The 12 crystals of space group Pmm2 considered here are calculated one at a time with PET-MAD-S 1.6 in UPET, until one gives a longitudinal speed of sound of 4.0 km/s within 0.1 km/s. The mean nearest-neighbour distance of each candidate is known from earlier calculations and is listed below.

```
candidate   mean nearest-neighbour distance (Å)
Ta2SiC                                     2.35
GaTlAsP                                    2.48
TaRuP2                                     2.46
GaIn3As2N2                                 2.26
Zr2HfTiN4                                  2.22
YSc2InN4                                   2.28
AlGaSbN                                    2.13
TiNbN2                                     2.18
AlGaAsN                                    2.10
TaVP2                                      2.45
AlGaPN                                     2.07
InAuPdPt                                   2.83
```

The choice is guided by earlier results for crystals of space group Pmm2, in which a larger mean nearest-neighbour distance is mostly accompanied by a lower longitudinal speed of sound.

The first candidate is Zr2HfTiN4, with a longitudinal speed of sound of 7.4 km/s. The value lies above the target, so InAuPdPt, whose mean nearest-neighbour distance of 2.83 Å is larger, is calculated next, giving 3.6 km/s. The value lies below the target, so GaTlAsP, whose mean nearest-neighbour distance of 2.48 Å is smaller, is calculated next, giving 4.0 km/s. The result falls within the tolerance of the target, so this is the crystal being sought.